The target is a surface energy of 0.49 J/m², within 0.09 J/m², among 14 films with (11-20) faces. Calculations with SevenNet-l3i5 in SevenNet 0.13.0 were done for one candidate at a time. For each of the candidates, the mean nearest-neighbour distance is known from previous calculations. These values are given below.

\begin{tabular}{lrrr}
\hline
candidate & crystal structure & film & mean nearest-neighbour distance (Å) \\
\hline
InGaZnO4(11-20) & R3m & 6.7 Å & 1.96 \\
Si2GeC(11-20) & R3m & 10.0 Å & 2.03 \\
InAlSb2(11-20) & P3m1 & 8.9 Å & 2.72 \\
AlBN2(11-20) & P3m1 & 7.2 Å & 1.60 \\
Al2Ga3As4P(11-20) & R3m & 8.1 Å & 2.43 \\
CoPtSi4(11-20) & R-3m & 3.9 Å & 2.32 \\
LiGaTe2(11-20) & R3m & 19.8 Å & 2.61 \\
PbClF(11-20) & P6\_3/mmc & 8.5 Å & 2.52 \\
W2MoN3(11-20) & P-6m2 & 8.5 Å & 2.11 \\
WC(11-20) & WC type & 8.8 Å & 2.14 \\
Mg2PCl(11-20) & P3m1 & 11.9 Å & 2.47 \\
TiCrC2(11-20) & R-3m & 5.9 Å & 1.95 \\
MgSiO3(11-20) & R-3 & 9.4 Å & 1.79 \\
CaCuP(11-20) & P6\_3/mmc & 4.0 Å & 2.42 \\
\hline
\end{tabular}

In earlier results for films with (11-20) faces, the mean nearest-neighbour distance and the surface energy mostly move in opposite directions, with a larger mean nearest-neighbour distance going with a lower surface energy, and this guided the choice.

The calculation for InAlSb2(11-20), the first candidate, gives 0.34 J/m². The result falls short of the target, so LiGaTe2(11-20) was chosen for its smaller mean nearest-neighbour distance (2.61 Å). It gives 0.10 J/m². The result for LiGaTe2(11-20) moved away from the target, against the rule of thumb, so the mean nearest-neighbour distance is clearly not all that matters. The search continues below. Since the result is too low, I moved to PbClF(11-20), whose mean nearest-neighbour distance is smaller at 2.52 Å, and this gives 0.17 J/m². A linear estimate based on the last two results suggests a mean nearest-neighbour distance of about 2.11 Å. Of the remaining crystals, W2MoN3(11-20) (2.11 Å) lies nearest to this, and its result is 1.69 J/m². The last two results give a linear estimate of about 2.43 Å for the mean nearest-neighbour distance. Among those left, Al2Ga3As4P(11-20) comes nearest at 2.43 Å, and its result is 0.63 J/m². Based on a straight line through the last two results, the mean nearest-neighbour distance needed is about 2.47 Å. The closest remaining candidate is Mg2PCl(11-20) (2.47 Å), giving 0.53 J/m². This is close enough to 0.49 J/m² to meet the tolerance, so this crystal is the one that was wanted.